At which pressure does TiAl3 (I4/mmm) attain a c-axis product of resistivity and mean free path of 14.32 ×10⁻¹⁶ Ω m², within a tolerance of 0.04 ×10⁻¹⁶ Ω m²? Calculations with PBEsol in VASP are used to answer this. Calculations are available only at the following settings: 0, 3, 6 and 9 GPa.

Starting at 0 GPa, the value obtained is 15.16 ×10⁻¹⁶ Ω m².
With the first run placed at the limit of the range and its value above the target, the choice of direction is fixed. The workflow proceeds to 3 GPa, for which the result is 14.80 ×10⁻¹⁶ Ω m².
From the last two points, a linear estimate puts the target at roughly 7.0 GPa. Using 6 GPa, the nearest available setting, the calculation gives 14.54 ×10⁻¹⁶ Ω m².
The straight line through the two latest results crosses the target at about 8.5 GPa. Accordingly, the next run is made at 9 GPa, the closest available setting. It gives 14.31 ×10⁻¹⁶ Ω m².
The deviation from 14.32 ×10⁻¹⁶ Ω m² is within the tolerance. The search is therefore complete after four runs.